# Searching among crystals of three elements for a given volume per atom

Our task is to find, among 15 crystals of three elements, a crystal whose volume per atom is 9.569 Å³, within 0.600 Å³. Each candidate is calculated in turn with LAK, using VASP.

The table below lists the mean atomic mass of each candidate, which is already known.

| candidate | structure | mean atomic mass (u) |
|---|---|---|
| ZrSiO4 | R-3m | 30.55 |
| ScInN2 | P4/mmm | 46.95 |
| ZrTiO4 | Cmmm | 33.85 |
| ZnGeN2 | P3m1 | 41.51 |
| TiAl3N4 | P-43m | 23.11 |
| Ga2SbP | P-4m2 | 73.05 |
| LaPd3B | Pm-3m | 93.80 |
| SiPbC2 | R3m | 64.83 |
| NaCoO2 | R-3m | 28.48 |
| In2PN | P-4m2 | 68.66 |
| Si2PbC3 | P3m1 | 49.90 |
| MgCuSb | half-Heusler | 69.87 |
| AlWMo2 | Ama2 | 100.68 |
| Ba3SnO | Pm-3m | 109.34 |
| TiNbGe2 | Cmmm | 71.51 |

We let earlier results for crystals of three elements guide the choice. In those, a higher mean atomic mass mostly came with a larger volume per atom. Our first candidate, TiNbGe2, has a volume per atom of 16.990 Å³. The result is above the target. We therefore try ZnGeN2, with a lower mean atomic mass of 41.51 u, and obtain 12.075 Å³. By a straight-line estimate, we want a mean atomic mass of about 26.21 u. The remaining candidate closest to this is NaCoO2, at 28.48 u, and it gives 9.543 Å³. This value is within the tolerance, so this crystal is the one we wanted.